### Pressure required for a target lattice parameter c in AuSn (NiAs type)

Calculations with PBEsol in VASP 6.6.1 were used to find the pressure at which the lattice parameter c of AuSn (NiAs type) came to 5.539 Å, to within 0.001 Å. Runs were available for 0, 0.5, 1, 1.5 and 2 GPa, and only for these.

The run at 1 GPa came first and yielded 5.524 Å.

The result up to this point was too low, and pressure usually shortens the lattice parameters. The search accordingly moved to 0 GPa, where the value was 5.538 Å. This was within the tolerance, and the search ended after two runs.